# Selecting from crystals that contain tellurium by mean nearest-neighbour distance

The question is which of 9 crystals that contain tellurium has a mean nearest-neighbour distance of 2.8740 Å. A tolerance of 0.0200 Å is allowed. Each candidate is calculated one at a time with PBEsol in the unnamed plane-wave code.

We already know the mean atomic mass of every candidate. The table lists these values.

| candidate | mean atomic mass (u) |
|---|---|
| Ge4Sn2TeSe5 (P1) | 88 |
| Tl2TeS4 (I4/m) | 95 |
| LiInTe2 (Fd-3m) | 94 |
| Tl2BiSbTe4 (C2/m) | 156 |
| CaAl2Te4 (P-42m) | 86 |
| Zn2BeTeSe2 (P3m1) | 71 |
| MgZn2Hg2Te5 (I-4m2) | 119 |
| Pb2TeSe (R-3m) | 155 |
| Cr4InAuTe8 (F-43m) | 110 |

Among crystals that contain tellurium, a higher mean atomic mass mostly goes with a larger mean nearest-neighbour distance. Earlier results show this. We use it to pick the next candidate.

The first candidate is Tl2TeS4. Its mean nearest-neighbour distance comes out as 2.5863 Å.

The value falls short of the target. We pick a higher mean atomic mass. MgZn2Hg2Te5 has 119 u and yields 2.7099 Å.

The last two results define a straight line. It reaches the target at a mean atomic mass of roughly 151 u. The nearest candidate left is Pb2TeSe, at 155 u, which gives 3.1010 Å.

The search ends without a match. The results so far and the search rule place the wanted crystal at a mean atomic mass between 119 u and 155 u. None of the untried candidates lies in that range. The closest result is that of MgZn2Hg2Te5, at 2.7099 Å.